Finding the biaxial strain in the (111) plane that gives ZnTe (zinc blende) a chosen minimum direct gap

The aim here is to find the biaxial strain in the (111) plane at which the minimum direct gap of ZnTe (zinc blende) reaches 2.38 eV, to within 0.02 eV. This was done with calculations using mTASK in VASP. All structures had first been relaxed with r2SCAN, and these relaxed structures were then used for the calculations. The calculations were limited to the settings 0, +0.75, +1.5 and +2.25 %. Any answer therefore refers to one of these values rather than to a point in between.

Starting at 0 % gives a value of 2.66 eV.

The first run used the setting at one end of the available range, and the value it gave was too high. This meant that only the settings on one side of it were left to try, so the next run used +0.75 %, which gave 2.54 eV.

A linear estimate based on the last two runs gives about +1.75 %. The nearest available setting is +1.5 %, and there the result is 2.44 eV.

The last two runs, joined by a straight line, point to about +1.95 %. At +2.25 %, the closest setting to that, the value is 2.35 eV.

Although 2.38 eV falls between the results for the adjacent settings +1.5 % and +2.25 %, neither result is within the tolerance, so no suitable setting was found. The best available is +2.25 %, which gives 2.35 eV. A linear estimate between the two places the target at about +2.00 %.